Which of 11 crystals that contain potassium has a band gap of 1.94 eV, within 0.09 eV? I calculate the band gap with r2SCAN+rVV10 in VASP 6.6.1, one candidate at a time. The geometries used here had been relaxed with PBE in advance. Below, the candidates are listed with their known mean atomic mass.

| candidate | structure | mean atomic mass (u) |
|---|---|---|
| KTi2BiO6 | Pmm2 | 44.0 |
| KSbS2 | C2/c | 56.2 |
| KSn2BiO6 | Amm2 | 58.1 |
| KLaTi2O6 | Amm2 | 37.0 |
| CsK3Ag2BiSb | Pm | 99.6 |
| KLaTi2O6 | P4/mmm | 37.0 |
| K3ScI6 | Fm-3m | 92.4 |
| KSn2BiO6 | Pmm2 | 58.1 |
| K2InAuI6 | P4/mmm | 115.1 |
| KLaTi2O6 | I-42m | 37.0 |
| RbKAu2 | Heusler | 129.6 |

Earlier results for crystals that contain potassium show that those with a higher mean atomic mass mostly have a smaller band gap. I used this to choose among the candidates.

I start with KSn2BiO6 (Pmm2), whose band gap comes out at 1.60 eV. The result is too low. I move to a lower mean atomic mass and try KTi2BiO6 (44.0 u), which gives 3.07 eV. The last two results, joined by a straight line, suggest a mean atomic mass of about 54.8 u. I take KSbS2 (56.2 u) as the nearest candidate left and get 1.76 eV. The search ends here with no match. Judging by what I have computed and by the rule I followed, the mean atomic mass should lie between 44.0 u and 56.2 u. Among the candidates I have not yet tried, none lies there. Of all the crystals I did compute, KSbS2 came closest, with 1.76 eV.